### Finding a crystal with a given minimum direct gap among crystals of space group R3m

Goal: one of 15 crystals of space group R3m with a minimum direct gap of 1.1 eV, within 0.1 eV. Candidates are calculated singly with PBEsol in GPAW. From earlier calculations I already have the formation energy for every candidate:

| candidate | formation energy (eV/atom) |
|---|---|
| ScAgO2 | -2.208 |
| CuAsSe2 | 0.008 |
| Li2IBr | -1.508 |
| KInPI | -0.644 |
| ZrGe2SnO6 | -1.958 |
| ZrTiGe2O6 | -2.385 |
| CdHgS2 | -0.430 |
| SrZr2PbO6 | -2.943 |
| TlBiTeSe | -0.335 |
| LuScNi2Sb2 | -0.930 |
| SrMgSO | -2.064 |
| Sb3AsS3 | -0.074 |
| MgCdTeS | -0.729 |
| GeSnTeS | -0.266 |
| Na2TeBr3Cl3 | -1.059 |

In earlier results for crystals of space group R3m, the minimum direct gap mostly went down when the formation energy went up. This guides the search.

My first run is for MgCdTeS, and the result is 0.6 eV. Since this falls short, the next candidate should have a lower formation energy. I choose Na2TeBr3Cl3, at -1.059 eV/atom, and get 2.4 eV. A straight line through the last two results puts the target at a formation energy of about -0.821 eV/atom. Of the candidates left, LuScNi2Sb2 comes nearest, with -0.930 eV/atom, and it gives 1.1 eV. This crystal meets the target, and I end the search.